Matching a set bulk modulus within crystals that contain oxygen

Target: a bulk modulus of 172.89 GPa, give or take 7.00 GPa. Candidates: 16 crystals that contain oxygen. Method: WC in SIESTA 5.4.2, one crystal per run.

For every candidate, the volume per atom is available from earlier calculations. They are listed below.

| candidate | volume per atom (Å³) |
|---|---|
| MgZnO2 (Pmc2_1) | 11.96 |
| HfWO5 (Pmma) | 12.51 |
| ZnO (P4_2/mnm) | 12.35 |
| SnO (rock salt) | 16.18 |
| Sr3PbO (Pm-3m) | 26.87 |
| ZnO (zinc blende) | 11.82 |
| NbAlO4 (P2/c) | 10.08 |
| Cu2O (Pn-3m) | 12.68 |
| Si2SnO6 (C2) | 13.35 |
| ZnCdO2 (Cm) | 13.68 |
| RuO2 (rutile) | 10.38 |
| TiCuO2 (R-3m) | 10.98 |
| HfTiPb2O6 (Amm2) | 13.35 |
| MgZnCd2O4 (P-4m2) | 14.00 |
| GeO2 (P3_121) | 13.32 |
| TiZn2PbO6 (R3) | 11.27 |

Earlier results on crystals that contain oxygen link the two properties. Where the volume per atom is larger, the bulk modulus is mostly lower, and this guides which candidate to try.

1. The first run, for MgZnO2, gives 136.98 GPa.
2. The value falls short. A smaller volume per atom should help, so NbAlO4, at 10.08 Å³. It gives 207.69 GPa.
3. A linear estimate puts the required volume per atom at about 11.01 Å³. Among the remaining crystals TiCuO2, at 10.98 Å³, is nearest. Its result is 169.66 GPa.

This is the crystal that was sought, with a value matching 172.89 GPa.